For Si2Ge5Sn (R3m), the biaxial strain in the (0001) plane is varied until the strain normal to the plane comes to 0.435 %, within 0.080 %. The calculations use PET-OMAD-S in UPET 0.3.1. No settings other than -1.5, -0.75, +0.75 and +1.5 % can be run.

A first calculation at -1.5 % yields 0.834 %. A crystal that is stretched in a plane usually gets thinner across it. With the value too high, -0.75 % is the next setting, and it yields 0.401 %. That meets the target of 0.435 %. Search complete. By interpolation, the setting for exactly 0.435 % is about -0.809 %.